### Candidates for a target mean nearest-neighbour distance among crystals of space group C2/m

Which of 15 crystals of space group C2/m has a mean nearest-neighbour distance of 1.828 Å within 0.030 Å? Candidates are calculated one at a time with PBE in CP2K 2026.2. The mean atomic mass of each candidate is already known and is listed below.

| candidate | mean atomic mass (u) |
|---|---|
| YSc2Ga3N6 | 39 |
| V2H | 34 |
| CdPb3Se4 | 131 |
| LuYNi4Si4 | 61 |
| SiGeSn2O8 | 39 |
| Ti2SiGe | 49 |
| HfV2C3 | 53 |
| SrHfC4 | 52 |
| ZrO2 | 41 |
| HfSn3O8 | 55 |
| LaScO3 | 46 |
| ZrHf2Sn3N8 | 65 |
| SiGe3O8 | 31 |
| ZnSnO3 | 46 |
| ScAlN2 | 25 |

For crystals of space group C2/m, earlier results show that those with a higher mean atomic mass mostly have a larger mean nearest-neighbour distance. The next candidate is chosen on this basis.

Candidate 1: ZnSnO3. Result: 1.993 Å.

To bring the value down, a crystal with a lower mean atomic mass is taken: V2H, at 34 u. Its result is 1.801 Å.

This crystal is the one sought. The search is complete.